### Crystals that contain niobium and their band gaps: finding a match

We have 13 crystals that contain niobium and want one whose band gap is 1.8 eV, plus or minus 0.1 eV. One candidate at a time, we calculate it with HSE06 in VASP. We took the structures as relaxed with PBE+D3(BJ) and then ran the calculations on them. The mean atomic mass of every candidate is known in advance, so here it is.

| candidate | structure | mean atomic mass (u) |
|---|---|---|
| KNbSb2O6 | P4mm | 47.2 |
| Nb3WSe4S4 | P1 | 75.6 |
| TaNbMo2O11 | R3m | 42.8 |
| NbCl5 | P2_1/c | 45.0 |
| NbCl4 | C2/m | 46.9 |
| NbS2Br2 | C2/m | 63.4 |
| Nb2Mo2TeSe7 | Pm | 88.2 |
| Nb3Br8 | R-3m | 83.5 |
| NbSe2Br2 | C2/m | 82.1 |
| NbSeSBr2 | Cm | 72.7 |
| NbIBrO | C2 | 78.9 |
| Nb2SnS6 | P-3m1 | 55.2 |
| NbAlBr2N2 | Pm | 51.3 |

The choice is guided by earlier results for crystals that contain niobium, in which a higher mean atomic mass mostly came with a smaller band gap.

Let's begin with NbCl5. Its band gap is 3.3 eV. We're over the target, so the next candidate should have a higher mean atomic mass. NbS2Br2 has 63.4 u, and it comes out at 2.3 eV. The linear estimate says a mean atomic mass of about 72.6 u. The best match left is NbSeSBr2, with 72.7 u, and it comes out at 2.0 eV. If we draw a straight line through the last two points, the target sits at a mean atomic mass near 78.9 u. The closest remaining candidate is NbIBrO, at 78.9 u, which gives 1.8 eV. So this crystal is the match, and the search ends after four runs.